# Zn3CdO4 (P3m1): matching a target density by varying the biaxial strain in the (0001) plane

The question was at which biaxial strain in the (0001) plane the density of Zn3CdO4 (P3m1) reached 5.65 g/cm³, within 0.01 g/cm³. We answered it with PBE calculations in VASP 6.6.1. The answer had to come from runs at -1.5, -0.75, 0, +0.75 and +1.5 %. Those were the only settings allowed.

At 0 %, the first run gave 5.74 g/cm³.

We had a value that was too high. The physics was clear: stretching a crystal usually lowers its density. So +1.5 % came next. Its result was 5.65 g/cm³.

The target was 5.65 g/cm³, and this result fell within the tolerance. The search ended.